Searching aluminium vacancies for a chosen defect formation energy

Among 11 aluminium vacancies, we look for a defect formation energy of 8.4 eV, within 0.3 eV. Calculations with r2SCAN in VASP handle one candidate at a time. Each candidate's outward shift of the neighbours is already known from past calculations. The table gathers them in one place.

| candidate | crystal structure | defect | mean outward shift of neighbours (Å) |
|---|---|---|---|
| ScAl2 | cubic Laves | Al vacancy, cell of 23 atoms | −0.086 |
| Al4CuRu | R-3m | Al vacancy (4-fold site), cell of 23 atoms | −0.051 |
| Zr2AlC | P6_3/mmc | Al vacancy, cell of 31 atoms | −0.003 |
| Al2AsP | R3m | Al vacancy (next to 1 As and 3 P), cell of 27 atoms | 0.060 |
| AlInSbP | Pmm2 | Al vacancy, cell of 31 atoms | −0.214 |
| YSc2AlN4 | P2/m | Al vacancy, cell of 31 atoms | 0.235 |
| TaAlO4 | C2/m | Al vacancy, cell of 35 atoms | 0.152 |
| ScAlN2 | R3m | Al vacancy, cell of 27 atoms | 0.399 |
| Al3Ga2InN6 | Cm | Al vacancy (site 2 of 3), cell of 35 atoms | 0.231 |
| Ti4Nb3Al9 | P4/mmm | Al vacancy (next to 8 Al and 4 Ti), cell of 31 atoms | 0.000 |
| Al3In3Sb4As2 | P3m1 | Al vacancy (site 2 of 3), cell of 47 atoms | −0.130 |

For aluminium vacancies, the outward shift of the neighbours and the defect formation energy tend to rise together. Earlier results show that a larger outward shift of the neighbours mostly means a higher defect formation energy. The search follows that hint.

First up is the Al vacancy in Ti4Nb3Al9, with a result of 1.4 eV. The result falls short. We turn to a crystal with a larger outward shift of the neighbours: the Al vacancy in ScAlN2, at 0.399 Å. Its result is 8.5 eV. It lies within the tolerance, so this is the crystal that was sought. The search took two runs.